Dependence of the volume per atom of CdO (rock salt) on pressure

The task is to locate the pressure for which the volume per atom of CdO (rock salt) equals 13.08 Å³, with a tolerance of 0.04 Å³. All runs use PBE in SIESTA. Calculations are available only at 0, 3, 6 and 12 GPa, so the question can be answered only for these settings.

The search begins at 0 GPa, where the result is 13.36 Å³. Given that pressure lowers the volume per atom, and that the present value is too high, the setting 3 GPa follows. Its result is 13.10 Å³. The result is close enough to the target value of 13.08 Å³, so the search ends after two runs.